At what biaxial strain in the (001) plane does the effective electron mass of PaYO4 (I4_1/amd) come to 2.23 mₑ, within 0.02 mₑ? To answer this, we ran calculations with r2SCAN in the unnamed code at a sequence of settings. The calculations could only be carried out at 0, +1.5, +3 and +4.5 %, so the answer has to be read from these settings.

The search opened with a run at 0 %, which gave 2.10 mₑ. After the first run, made at an extreme of the range, came out too low, the direction of the search was fixed, and the following run at +3 % produced 2.34 mₑ.

Drawing a straight line through the two most recent results puts the target near +1.6 %. We therefore chose +1.5 %, which is as close as the settings allow, and found 2.22 mₑ. Since this is within the tolerance, the search was complete.